### Identification of a crystal with a given volume per atom among crystals that contain germanium

The target is a volume per atom of 25.678 Å³, with a tolerance of 0.500 Å³, and the candidates are 10 crystals that contain germanium. Their volume per atom is calculated individually with WC in GPAW 26.7.0.

For all candidates the mean atomic mass is available in advance. It is listed below.

\begin{tabular}{lrr}
\hline
candidate & structure & mean atomic mass (u) \\
\hline
Si3GeC2 & P3m1 & 30 \\
In2Ge & antifluorite & 101 \\
SiGe & wurtzite & 50 \\
GeSn2C & P3m1 & 81 \\
SiGe6O8 & F-43m & 39 \\
CoGe & CsCl type & 66 \\
MgGeP2 & I-42d & 40 \\
ZrMoSi3Ge & Amm2 & 57 \\
Mg8SiGe3 & Pm-3m & 37 \\
GeSn & zinc blende & 96 \\
\hline
\end{tabular}

The selection relies on a trend found earlier for crystals that contain germanium: a higher mean atomic mass mostly accompanies a larger volume per atom.

1. The first calculation, for MgGeP2, yields a volume per atom of 22.022 Å³.
2. The value lies below the target. Choosing a higher mean atomic mass, the next candidate is ZrMoSi3Ge at 57 u, giving 15.154 Å³.
3. The result for ZrMoSi3Ge moved away from the target, contrary to the rule of thumb, so the mean atomic mass alone does not determine the outcome. The search continues. Being below the target, the result points to a crystal with a higher mean atomic mass. For In2Ge, with 101 u, the calculation gives 25.782 Å³.

Since this crystal matches the target of 25.678 Å³, the search concludes with it.